**Biaxial strain in the (100) plane as a route to a target density in GaInO3 (Cm)**

Calculations with PET-OMAD-S in UPET 0.3.1 serve to find the biaxial strain in the (100) plane that brings the density of GaInO3 (Cm) to 6.50 g/cm³, to within 0.01 g/cm³. Calculations are available only at -3, -1.5, 0, +1.5 and +3 %, so the answer must be chosen from these settings.

In the first run, at 0 %, the value obtained is 6.44 g/cm³. The value so far is too low. Since stretching a crystal usually lowers its density, the next run uses -1.5 %, which gives 6.47 g/cm³. From a linear estimate based on the last two runs, the target should lie near -3.0 %. The run at -3 %, the nearest available setting, gives 6.50 g/cm³. With this result inside the tolerance, the search stops.